At which biaxial strain in the (0001) plane does the mean nearest-neighbour distance of Sc2Ge2Te5 (P-3m1) come to 2.910 Å, within 0.002 Å? This is answered with calculations in VASP 6.6.1, using rev-vdW-DF2. Calculations are available only at -1.6, -0.8, 0, +0.8 and +1.6 %.

The first setting tried is +1.6 %. The calculation gives 2.932 Å. The last value was too high. It is known that stretching a crystal usually moves its atoms apart. We therefore try 0 %. With this setting the result is 2.916 Å. The last two runs define a straight line. That line meets the target at about -0.60 %. The next run is at the nearest available setting, -0.8 %, and gives 2.909 Å. The target of 2.910 Å is met at -0.8 %, with 2.909 Å.